Aim: find the share of Al replaced by Ga at which InAlN2 (R-3m) has a lattice parameter c of 15.5510 Å, within 0.0100 Å, using PBE in the unnamed code. Settings are limited to 0, 33.3, 66.7 and 100 %.

Starting at 33.3 % gives 15.4884 Å. The result is too low. To find the direction, a second run is made at 100 %, which gives 15.6271 Å. The linear estimate from the last two runs is about 63 %, so the next run is at 66.7 %, the nearest setting: 15.5572 Å. With this result inside the tolerance, the search is complete.